Among 14 crystals of two elements, one with a bulk modulus of 42.88 GPa (tolerance 6.00 GPa) is sought. Candidates are calculated one by one using PBE in GPAW.

For each candidate, the volume per atom from earlier calculations is as follows.

```
candidate    structure  volume per atom (Å³)
In2S3             R-3c                 22.80
CdTe            P3_121                 31.94
Ta3Nb             Cmmm                 18.25
NaBi            P4/mmm                 29.05
SrSn3       Cu3Au type                 28.94
CuIr            P4/mmm                 13.45
InAg3       Cu3Au type                 18.93
Mg7Ta            Fm-3m                 21.03
AgPb         CsCl type                 24.46
AlP        zinc blende                 20.93
TiAs       zinc blende                 23.91
Au2Pb      cubic Laves                 22.42
TiCo         CsCl type                 13.29
TeSe5               C2                 29.45
```

The choice of candidates follows a trend seen earlier for crystals of two elements. Where the volume per atom is larger, the bulk modulus is mostly lower. First candidate: Mg7Ta. Calculated bulk modulus: 52.15 GPa. The value exceeds the target. Next is Au2Pb, which has a larger volume per atom (22.42 Å³). Result: 85.90 GPa. The result for Au2Pb moved away from the target, against the rule of thumb. Volume per atom is therefore not the only factor. The search continues. Since the result is above target, AgPb is chosen for its larger volume per atom of 24.46 Å³. It gives 53.67 GPa. Above target. The next candidate, SrSn3, has a larger volume per atom of 28.94 Å³ and returns 41.01 GPa. That matches the target of 42.88 GPa, so this crystal is the one sought. The search is complete after four runs.